## Matching a prescribed effective electron mass within a set of crystals that contain tantalum

We seek, among 11 crystals that contain tantalum, a crystal whose effective electron mass equals 0.24 mₑ to within 0.03 mₑ. Each candidate is computed in turn with PBEsol in VASP. The table below lists the minimum direct gap of each candidate, known from earlier calculations.

```
candidate	structure	minimum direct gap (eV)
TaAlC2	P6_3mc	1.1
Ta2Te2S9	Fdd2	0.9
Li2TaSbO6	R3	3.5
KNaTa2O6	P4/mmm	2.3
KLaTaBiO6	P4mm	1.5
LaTaPb2O6	C2/m	1.9
YTaSi2O8	I-4m2	3.6
TaInO4	P2/c	3.8
LuTa3O9	P2_1/m	3.5
K2TaBiO6	Fm-3m	0.6
Ca2LaTaO6	Pmm2	2.6
```

For crystals that contain tantalum, earlier results show that a larger minimum direct gap mostly goes with a larger effective electron mass. This trend guides the choice of the next candidate. The first candidate, LaTaPb2O6, gives an effective electron mass of 0.36 mₑ. A smaller minimum direct gap is needed, and KLaTaBiO6 (1.5 eV) is calculated next, returning 0.45 mₑ. Against expectation, KLaTaBiO6 moves the result away from the target, so more than minimum direct gap is at work. The search proceeds. Next is Ta2Te2S9, whose minimum direct gap of 0.9 eV is smaller. Its result is 1.16 mₑ. For Ta2Te2S9, the value departs from the target despite the guidance from minimum direct gap. Other factors evidently matter, and the search goes on. Since the value is too high, K2TaBiO6 is tried next, having a smaller minimum direct gap of 0.6 eV. It yields 0.26 mₑ. K2TaBiO6 meets the target with 0.26 mₑ, after four runs.